For MgZnSn2O6 (R3), we need the biaxial strain in the (0001) plane at which its minimum direct gap comes to 4.054 eV within 0.030 eV. We find it with HSE06@PBE runs in GPAW 26.7.0. Before these calculations, the crystal structures were relaxed with PBEsol. Any run has to use one of -2.4, -1.2, 0, +1.2 and +2.4 %.

We start at 0 % and obtain 3.880 eV. Since the result falls short and a single run cannot show the direction, we probe +1.2 %. The result is 3.750 eV. Next, a linear estimate: about -1.6 %. The nearest available setting is -1.2 %, and it gives 3.992 eV. The direction was right, so we push on to -2.4 %, which gives 4.073 eV. Since this falls within the tolerance, no further run is needed. Between the runs, an interpolation puts exactly 4.054 eV at about -2.12 %.